**Candidates from crystals that contain titanium for a required formation energy**

Candidates: 11 crystals that contain titanium. Wanted: a formation energy of −2.328 eV/atom, allowing 0.090 eV/atom. Each is calculated in turn with PBE in GPAW 26.7.0.

Table of mean nearest-neighbour distances for the candidates, taken from earlier calculations:

```
candidate    structure  mean nearest-neighbour distance (Å)
TiAl2PbO6          R32                                 1.93
Ca2TiSnO6         Amm2                                 2.01
HfTi3Si2Ge2       Pmm2                                 2.64
ZrTiS4              Pc                                 2.46
Ti2AlCu           Pmmm                                 2.66
TiVWGe6             P2                                 2.63
TiTaAl9W          Fmm2                                 2.70
ZrHfTi2N2         P2_1                                 2.15
ZrHfTi2Si8          Cm                                 2.54
Ti2Pt2SiGe         R3m                                 2.55
HfTiO4              Pc                                 1.94
```

Guide for the search: among crystals that contain titanium, the mean nearest-neighbour distance and the formation energy have mostly risen together in earlier results, a larger mean nearest-neighbour distance going with a higher formation energy. Started with ZrTiS4. Its formation energy comes out at −1.284 eV/atom. Too high, so next a crystal with a smaller mean nearest-neighbour distance: ZrHfTi2N2 (mean nearest-neighbour distance 2.15 Å), which gives −1.224 eV/atom. ZrHfTi2N2 breaks the rule of thumb, moving away from the target. So the mean nearest-neighbour distance does not settle the matter by itself. Carrying on. Since the last result is too high, tried TiAl2PbO6 (a smaller mean nearest-neighbour distance, 1.93 Å) and got −2.296 eV/atom. This crystal meets the target of −2.328 eV/atom. Search ended after three runs.